The aim is the strain along [110] under uniaxial stress that brings the volume per atom of Zr3Pd5 (P4/mmm) to 17.33 Å³, within 0.01 Å³. Calculations with PBEsol in VASP 6.6.1 answer this. Computations were restricted to 0, +0.75, +1.5 and +2.25 %.

The first run, at +1.5 %, gives 17.26 Å³.

The value so far is too low. Since stretching a crystal usually gives it more volume, the next setting is +2.25 %, which gives 17.33 Å³. This meets the target within tolerance, which ends the search.